Here we search 10 films that contain copper for a surface energy of 1.69 J/m², allowing 0.04 J/m². The calculations use EAM in LAMMPS and treat one candidate at a time.

The following table gives the mean nearest-neighbour distance for each candidate, as obtained in earlier calculations.

| candidate | crystal structure | film | mean nearest-neighbour distance (Å) |
|---|---|---|---|
| TiAlCu2(110) | P4mm | 6.2 Å | 2.5771 |
| CoCu(100) | C2/m | 4.0 Å | 2.4852 |
| NiCu2Pt(010) | Cm | 6.6 Å | 2.5076 |
| Co2Cu(110) | I4/mmm | 3.6 Å | 2.4785 |
| Cu3Pd2(10-11) | R-3m | 7.0 Å | 2.5357 |
| NiCu5(110) | P4/mmm | 7.1 Å | 2.5266 |
| Al7Cu(010) | Cmmm | 5.8 Å | 2.6317 |
| CoCu2Ag(11-20) | P-6m2 | 5.2 Å | 2.5003 |
| CoNi2Cu2(110) | I4/mmm | 7.0 Å | 2.4972 |
| Cu2Ag(10-10) | P-3m1 | 9.3 Å | 2.5417 |

Earlier results for films that contain copper show that those with a larger mean nearest-neighbour distance mostly have a lower surface energy. We use this to guide the choice of candidates.

For CoCu2Ag(11-20), the first crystal we calculate, the surface energy is 1.46 J/m². We are below the target, and a crystal with a smaller mean nearest-neighbour distance comes next: Co2Cu(110), at 2.4785 Å. Its result is 1.95 J/m². A linear estimate gives a mean nearest-neighbour distance of about 2.4901 Å. Among the remaining candidates, CoCu(100) comes closest at 2.4852 Å. It gives 1.72 J/m². The result lies within the tolerance, which makes this the crystal sought. No further candidates need to be checked.